The question addressed is at which biaxial strain in the (001) plane the density of Na2Li4HgPb (P4/mmm) reaches 4.63 g/cm³, within 0.01 g/cm³. This is answered by BLYP calculations in SIESTA. Runs are possible at -0.8, 0, +0.8 and +1.6 % and at no other settings.

A first run was made at 0 %, giving 4.67 g/cm³.

Because stretching a crystal usually lowers its density, a value that is too high indicates on which side the next setting should lie. The run is therefore made with +0.8 %. It gives 4.63 g/cm³.

The result lies within the tolerance of the target, and no further runs are made. In total, two runs were required.